I wanted to find which of 15 crystals that contain aluminium has a Debye temperature of 278 K, within 20 K, calculating the Debye temperature for one candidate at a time with PET-MAD-S 1.6+D3(BJ) in UPET 0.3.1. From earlier calculations I already have the mean nearest-neighbour distance for every candidate, as shown in the following table.

```
candidate       structure  mean nearest-neighbour distance (Å)
Al4N3F3                C2                               1.8552
Al6SbAs4P            C222                               2.4387
AlSb          zinc blende                               2.6641
Sc4AlGa2InN8           Cm                               2.1369
Al3In3As2P4            Cm                               2.4275
Al4GaN5               R3m                               1.8895
YSc2AlN4             P2/m                               2.1994
Al6As5P              P3m1                               2.4248
Al2AsP              P-4m2                               2.3920
AlGaIn2Sb4          I-42m                               2.7021
GaAlP2               P3m1                               2.3537
Sc3AlIn2N6             Cm                               2.1719
CaAlBiO            P6_3mc                               2.1599
AlGaIn2S6              R3                               2.4381
Y4AlGa3N8              Pm                               2.0056
```

Earlier results for crystals that contain aluminium link the two properties: a larger mean nearest-neighbour distance mostly means a lower Debye temperature. I pick the candidate accordingly.

I started with Al6SbAs4P and obtained 378 K. Since the value exceeds the target, I took AlSb, whose mean nearest-neighbour distance is larger at 2.6641 Å. The result was 268 K. With this result inside the tolerance, I have found the crystal, after two runs.